We want the lattice parameter a of Si3GeSnC3 (P3m1) to be 3.36 Å, within 0.01 Å. The question is which pressure gives this. Calculations with r2SCAN in GPAW 26.7.0 answer it. Calculations are available only at 0, 3, 6, 9 and 12 GPa.

The first setting is 0 GPa. The value there is 3.39 Å. We have a value that is too high. It is known that pressure usually shortens the lattice parameters. This points to 6 GPa as the next setting. That run gives 3.33 Å. A linear estimate from the last two runs gives about 3.0 GPa. The nearest available setting is 3 GPa. There we get 3.36 Å. That is within the tolerance, and no further run is needed.